The aim here is to find the biaxial strain in the (0001) plane for which ZrSi (NiAs type) has a density of 4.883 g/cm³, to within 0.009 g/cm³. Calculations were carried out with VASP at the PBEsol level. Runs are available at -1.6, -0.8, 0, +0.8 and +1.6 % and at no other settings.

A calculation at 0 % gives a value of 4.930 g/cm³. Because stretching a crystal usually lowers its density, a result that is too high points towards +1.6 %. The calculation at that setting gives 4.837 g/cm³. The last two values, joined by a straight line, point to about +0.81 %. Since +0.8 % is the closest available setting, it was used next and gives 4.884 g/cm³. With the target of 4.883 g/cm³ now matched within the tolerance, the search ends after three runs.